**Finding the biaxial strain in the (001) plane that gives NbC (rock salt) its wanted density**

For NbC (rock salt), we search for the biaxial strain in the (001) plane that brings the density to 7.718 g/cm³, within 0.020 g/cm³. Each run uses PBEsol in the unnamed plane-wave code. The available runs use -1.6, -0.8, 0, +0.8 and +1.6 %, and nothing lies in between.

We start at 0 % and obtain 7.908 g/cm³. The current result is too high. Since stretching a crystal usually lowers its density, the next run moves to +1.6 %, which gives 7.710 g/cm³. That is close enough to the target of 7.718 g/cm³, and the search ends here.